The strain along [111] under uniaxial stress is sought at which CdTe (zinc blende) has a transverse strain of -0.13 %, within 0.03 %, using calculations with MACE-MPA-0+D3(BJ) in MACE 0.3.16. Runs could be performed at -1, -0.5, +0.5 and +1 % and at no other settings.

At -0.5 %, the first run yields 0.15 %. The value so far is too high. Since a crystal that is stretched in one direction usually shrinks across it, the next setting is +1 %, which gives -0.30 %. Drawn through the last two runs, a straight line meets the target at about +0.43 %. The next run is at +0.5 %, the nearest setting, and gives -0.15 %. This is close enough to the target, and three runs suffice.